Target: a volume per atom of 14.2 Å³ for Ti2PdPtSi4 (Pm), within 0.1 Å³. The pressure is varied, and each run is calculated with PBE in SIESTA 5.4.2. Calculations are available only at 0, 2.5, 5, 7.5 and 10 GPa.

Starting at 5 GPa, the result is 14.6 Å³.

As the value is too high and pressure lowers the volume per atom, the next run uses 10 GPa. The result is 14.2 Å³. This is within tolerance of the target, 14.2 Å³, and the search ends after two runs.